Sought: the pressure at which CuAuO2 (R-3m) has a volume per atom of 11.593 Å³, within 0.030 Å³. Calculations with PBE in VASP 6.6.1. Runs are possible only at 0, 2, 4, 6 and 8 GPa.

At 0 GPa the value is 12.243 Å³.

The value so far is too high. Since pressure lowers the volume per atom, the next setting is 2 GPa, which gives 12.059 Å³.

The last two runs, joined by a straight line, put the target near 7.1 GPa. At 8 GPa, the closest setting available: 11.596 Å³.

That matches 11.593 Å³ within tolerance, and the search stops here, after three runs.